## Finding the thickness of a film with (001) faces that gives BaCl2 (Pnma) a chosen minimum direct gap

The question here is which thickness of a film with (001) faces sets the minimum direct gap of BaCl2 (Pnma) to 5.008 eV, within 0.040 eV, and we answer it with rev-vdW-DF2 calculations in VASP 6.6.1. For the structures, we rely on a prior relaxation with r2SCAN. Only the settings 4.7, 9.4, 14 and 18.7 Å are open to calculation.

We start at 18.7 Å and obtain 4.866 eV.

A first result below the target at the outermost setting leaves only one direction open. The search therefore turns to 14 Å and finds 4.886 eV.

Continuing in the same direction, we calculate at 9.4 Å and get 4.987 eV.

This is close enough to the target of 5.008 eV, which ends the search after three runs.

For reference, the table below collects every run from the preceding paragraphs in chronological order.

```
thickness (Å)  minimum direct gap (eV)
18.7                             4.866
14                               4.886
9.4                              4.987
```